**Crystals of space group P3m1 screened by minimum direct gap**

Here we search 12 crystals of space group P3m1 for a minimum direct gap of 2.290 eV. The tolerance is 0.090 eV. We calculate one candidate after the other with r2SCAN in VASP 6.6.1.

Earlier calculations give the mean nearest-neighbour distance of each candidate. Here they are.

```
candidate,mean nearest-neighbour distance (Å)
AlIn2N3,2.02
CdPbTeSe,2.82
AlGa3Sb4,2.66
YScGaN3,2.25
ZrHfTiO6,2.11
ZrHfSiO6,1.98
ScAlBiN3,2.23
Si3GeO8,1.61
AgGaS2,2.44
Al5InSb4As2,2.58
CaTiN2,2.15
La2Y2Al2O9,2.14
```

To choose, we use what earlier results show for crystals of space group P3m1. Those with a larger mean nearest-neighbour distance mostly have a smaller minimum direct gap. First up is ZrHfSiO6, with a minimum direct gap of 2.887 eV. That is too high. So next we pick a crystal with a larger mean nearest-neighbour distance: La2Y2Al2O9, at 2.14 Å. It gives 2.649 eV. From the last two results, a straight line points to a mean nearest-neighbour distance of roughly 2.38 Å. We take AgGaS2, with 2.44 Å, as the closest. It gives 1.501 eV. A straight line through the last two results puts the target at a mean nearest-neighbour distance of about 2.23 Å. Of the crystals left, ScAlBiN3 comes nearest, at 2.23 Å. It gives 1.695 eV. Too low. The next candidate should have a smaller mean nearest-neighbour distance. We choose CaTiN2, whose mean nearest-neighbour distance is 2.15 Å, and get 2.338 eV. So the search ends here, after five runs. This is the crystal we wanted.